We determine the biaxial strain in the (001) plane at which ScCu2 (I4/mmm) has a mean nearest-neighbour distance of 2.691 Å. The tolerance is 0.002 Å. Calculations use PBE+rVV10L as implemented in VASP. Calculations are available only at -1.6, -0.8, 0, +0.8 and +1.6 %.

We start at 0 %. This gives 2.679 Å. The current result is too low. It is known that stretching a crystal usually moves its atoms apart. This points to +1.6 %, which yields 2.701 Å. A linear estimate from the last two runs points to about +0.87 %. We run the closest available setting, +0.8 %. This yields 2.690 Å. It matches 2.691 Å within the tolerance. The search ends after three runs.